# Band gap of Si7SnC8 (Pm) as a function of shear strain between [010] and [100]

For Si7SnC8 (Pm), we searched for the shear strain between [010] and [100] at which the band gap equals 1.374 eV to within 0.010 eV, using PBEsol as implemented in GPAW. Only the settings 0, +1.5, +3 and +4.5 % are accessible in these calculations.

A first run at 0 % gives 1.428 eV. Because the first run was made at an extreme setting and its value came out too high, the search can move in one direction only. With +3 %, the result is 1.282 eV.

A straight line through the last two runs reaches the target at about +1.1 %. The nearest available setting is +1.5 %, which gives 1.380 eV. This is within the tolerance, so the search is complete.